**Pressure required for a given lattice parameter a of CaSiO3 (cubic perovskite)**

This section determines the pressure for which the lattice parameter a of CaSiO3 (cubic perovskite) is 3.54 Å within 0.01 Å. All runs use CHGNet 0.3.0+D3(BJ) in the chgnet package. Runs are available at 0, 3, 6 and 9 GPa and at no intermediate or further settings.

At 0 GPa, the first calculation gives 3.57 Å.

Because pressure usually shortens the lattice parameters, a value that is too high indicates which side to search. The next setting was 3 GPa, and the result was 3.56 Å.

A straight line through the last two runs reaches the target at about 9.0 GPa. The nearest available setting is 9 GPa, which gives 3.52 Å.

Drawing a straight line through the last two points puts the target near 6.0 GPa. The run at 6 GPa, the nearest available setting, gives 3.54 Å.

This meets the target within the tolerance. The search stops here, with four runs made in total.